Crystals that contain tantalum: looking for a given formation energy

This search goes through 12 crystals that contain tantalum to find one with a formation energy of −0.780 eV/atom within 0.070 eV/atom. Candidates are calculated one by one using PBE+D3(BJ) in VASP 6.6.1.

The table below lists the mean nearest-neighbour distance of each candidate, taken from earlier calculations.

```
candidate    structure  mean nearest-neighbour distance (Å)
Ta4Se7O           P3m1                                2.516
TaMoSeS3         P-6m2                                2.455
TaMoS4              Pm                                2.420
TaNb3O8           P2/m                                2.040
TaNbSe3S          P3m1                                2.551
HfTaSi2O8         C2/m                                1.781
TaSn2Se6         P-3m1                                2.679
TaPtAs2Cl2          Pm                                2.486
Ta2NiSe5          Cmcm                                2.466
TaFeP2I2         P-6m2                                2.545
LuTaCl8             P2                                2.373
TaNbW2TeSe7         Cm                                2.565
```

We can use a trend from earlier results here. For crystals that contain tantalum, those with a larger mean nearest-neighbour distance mostly also have a higher formation energy.

We start with TaSn2Se6, which gives −0.460 eV/atom. The value is above the target, so we go to a smaller mean nearest-neighbour distance. TaNbW2TeSe7, with 2.565 Å, gives −0.620 eV/atom. Fitting a straight line to the last two results gives a mean nearest-neighbour distance of about 2.451 Å. The best match left is TaMoSeS3 (2.455 Å), which comes out at −0.962 eV/atom. From a straight line through the last two results, the target should sit at a mean nearest-neighbour distance of about 2.514 Å. Ta4Se7O, with 2.516 Å, is the nearest remaining candidate and gives −0.934 eV/atom. Since the result is too low, the next candidate should have a larger mean nearest-neighbour distance. We take TaNbSe3S (2.551 Å) and get −0.913 eV/atom. After five runs, the search ends without a match. Going by the results so far and the rule we used to choose candidates, the crystal we want should have a mean nearest-neighbour distance between 2.551 Å and 2.565 Å, but none of the untried candidates falls in that range. The closest result was the one for TaNbSe3S, at −0.913 eV/atom.